## Searching crystals of three elements for a wanted value of effective electron mass

The target was an effective electron mass of 0.137 mₑ, with a tolerance of 0.020 mₑ, and the candidates were 15 crystals of three elements. Each run used PW91 in FLEUR and covered a single candidate. The structures used here had first been relaxed with a different method, PBEsol. The table below lists the band gap of each candidate, taken from earlier calculations.

| candidate | band gap (eV) |
|---|---|
| HfPbO3 (cubic perovskite) | 2.484 |
| MgAg6Cl8 (Fm-3m) | 1.144 |
| ScInN2 (R-3m) | 1.899 |
| NaLi3Br4 (Pm-3m) | 4.776 |
| YGaN2 (R-3m) | 1.553 |
| InAlN2 (P3m1) | 1.003 |
| YAlO3 (Imma) | 4.450 |
| YAlO3 (cubic perovskite) | 2.908 |
| AgHF2 (R-3m) | 1.585 |
| HfSiC2 (P6_3mc) | 1.057 |
| NaLi2F3 (Immm) | 7.654 |
| Na2LiF3 (Immm) | 6.832 |
| KTlI2 (P-3m1) | 2.903 |
| SrHCl (P6_3/mmc) | 3.652 |
| NaScSe2 (R-3m) | 1.221 |

The choice was guided by earlier results for crystals of three elements: among them, a larger band gap mostly came with a larger effective electron mass. For the first candidate, ScInN2, the calculation gave 0.718 mₑ. Since the last result was too high, a candidate with a smaller band gap was taken. For InAlN2 (1.003 eV), 0.151 mₑ was obtained. The result was within the tolerance of the target, which identified this crystal as the one sought.